Which of 10 crystals of space group P-43m that contain selenium reaches a band gap of 0.48 eV, within 0.10 eV? Candidates are calculated one after another with PBE in the unnamed code.

The candidates and their volumes per atom, from earlier calculations:

| candidate | volume per atom (Å³) |
|---|---|
| Be4SeS3 | 15.2 |
| NbAg3Se4 | 30.5 |
| Hg4Te3Se | 35.2 |
| ZnHg3Se4 | 28.7 |
| Cd4TeSe3 | 31.3 |
| Be4Se3S | 16.6 |
| Hg4TeSe3 | 32.2 |
| Na7LiSe4 | 25.8 |
| ZnBe3Se4 | 18.8 |
| Mg3ZnSe4 | 26.1 |

Among crystals of space group P-43m that contain selenium, a larger volume per atom has mostly gone with a smaller band gap in earlier results. The search uses this to choose candidates.

1. ZnBe3Se4 is calculated first and gives 2.75 eV.
2. To bring the value down, Hg4TeSe3 (volume per atom 32.2 Å³, so larger) is tried: 0.00 eV.
3. Linear estimate: volume per atom near 29.9 Å³. The nearest remaining candidate, NbAg3Se4 at 30.5 Å³, gives 1.38 eV.
4. The last two results, joined by a straight line, point to a volume per atom of about 31.6 Å³. Next is Cd4TeSe3 (31.3 Å³): 0.43 eV.

The target is met within the tolerance, and this crystal ends the search.